Here we search among 11 crystals of space group P-6m2 for one with a basal-plane product of resistivity and mean free path of 6.296 ×10⁻¹⁶ Ω m², within 0.600 ×10⁻¹⁶ Ω m². Each candidate is calculated in turn with PBE in VASP 6.6.1.

For each candidate, the Fermi velocity is available from previous calculations and is listed below.

```
candidate  mean Fermi velocity (×10⁵ m/s)
ZrWSi2                               3.95
CoRhRu2                              4.00
VWC2                                 4.60
ZrWC2                                4.88
Co3Ru                                2.81
TaInSe2                              4.63
NiRu2Mo                              2.85
ZrWGe2                               3.64
InAu2Sb                              9.38
FeNi3                                2.50
CoNi2Pd                              2.66
```

Earlier results for crystals of space group P-6m2 show that those with a higher Fermi velocity mostly have a larger basal-plane product of resistivity and mean free path, and we use this to guide the choice.

We start with Co3Ru, which gives 5.551 ×10⁻¹⁶ Ω m². The value is too low. NiRu2Mo has a higher Fermi velocity, namely 2.85 ×10⁵ m/s, so it comes next, giving 5.557 ×10⁻¹⁶ Ω m². That is too low, so next comes a crystal with a higher Fermi velocity: ZrWGe2, whose Fermi velocity is 3.64 ×10⁵ m/s. It gives 10.303 ×10⁻¹⁶ Ω m². The results so far and the rule that guided the search indicate that the crystal we are after should have a Fermi velocity between 2.85 ×10⁵ m/s and 3.64 ×10⁵ m/s. None of the untried candidates falls in that range, so the search ends here without a match. The closest result was that of NiRu2Mo, at 5.557 ×10⁻¹⁶ Ω m².